Calculations with PBEsol in VASP are used to establish the biaxial strain in the (0001) plane that gives Si11GeC2 (R3m) an in-plane stress of 4.6 GPa, to within 0.4 GPa. No settings other than -2.4, -1.2, +1.2 and +2.4 % are available for runs.

The initial run is carried out at +1.2 % and gives 2.2 GPa.

So far the value is too low. It is known that more stretching needs more tensile stress, and the search is therefore moved to +2.4 %, where 4.4 GPa results. With this result inside the tolerance, the search is complete after two runs.